In this section, 15 films that contain lead were searched for one with a band gap of 2.3 eV to within 0.2 eV. The runs were made one after another with PBEsol in GPAW 26.7.0. The table below lists the mean nearest-neighbour distance of the candidates, taken from earlier calculations.

```
candidate	crystal structure	film	mean nearest-neighbour distance (Å)
PbSnS2(110)	P4/mmm	8.8 Å	2.80
In2GePbTe4(110)	–	13 Å, Ge at the surface	2.94
InPb(010)	–	10 Å, In at the surface	3.23
YVPb2O6(010)	Amm2	9.3 Å	1.97
Pb2O3(010)	Cmcm	5.5 Å	2.20
GePbSeS(100)	Pmn2_1	10.2 Å	2.59
PbF2(010)	Pnma	7.7 Å	2.33
In2TlPb3(010)	–	10 Å, Tl at the surface	3.31
Pb6TeSe2S3(100)	C2/m	6.4 Å	2.72
BaPbS2(11-20)	R-3m	8.7 Å	2.79
SnPbF4(001)	–	8 Å, Sn at the surface	2.27
Pb3Te2Se(110)	I4/mmm	9.5 Å	3.04
Pb6SeS5(10-10)	P-3m1	7.3 Å	2.72
Pb2TeS(11-20)	R-3m	4.4 Å	2.77
Si3GeSn6Pb2(010)	–	8 Å, Pb at the surface	2.68
```

For films that contain lead, earlier work had found that the band gap tended to be smaller when the mean nearest-neighbour distance was larger. This served as a guide in choosing candidates.

The first crystal calculated was InPb(010). Its band gap came out at 0.0 eV.

The result fell short of the target, and a candidate with a smaller mean nearest-neighbour distance was chosen, GePbSeS(100) at 2.59 Å. This gave 0.5 eV.

Too low a value led to Pb2O3(010), whose mean nearest-neighbour distance of 2.20 Å was smaller. The calculation gave 1.6 eV.

The value lay below the target. The next candidate therefore had a smaller mean nearest-neighbour distance: YVPb2O6(010), with 1.97 Å, which gave 2.3 eV.

This result met the target of 2.3 eV within the tolerance, so the crystal sought had been identified after four runs.